**Locating the share of As replaced by P at which AlInBiAs (R3m) attains a given longitudinal speed of sound**

At what share of As replaced by P does the longitudinal speed of sound of AlInBiAs (R3m) reach 3.82 km/s, within 0.01 km/s? We answer this with PET-OMat-S+D3(BJ) calculations in UPET 0.3.1. Runs are limited to 0, 33.3, 66.7 and 100 %, and no intermediate settings are available.

We begin at 0 %, which gives 3.67 km/s.

A value that is too low at the outermost setting leaves only one direction for the search. The next run therefore used 66.7 %, and the value obtained was 3.82 km/s.

The deviation from the target is now within the tolerance. In all, two runs were made.